At which biaxial strain in the (001) plane does the density of ZnSe (zinc blende) come to 5.04 g/cm³, within 0.01 g/cm³? We answered this with PBE calculations in ABINIT. Only -2, -1, 0, +1 and +2 % are available as settings for the runs.

At 0 %, the result is 5.08 g/cm³.

It is known that stretching a crystal usually lowers its density. The result so far was too high, so the next setting was +1 %. This gave 5.04 g/cm³. The search stops here, since the result matches 5.04 g/cm³ within the tolerance.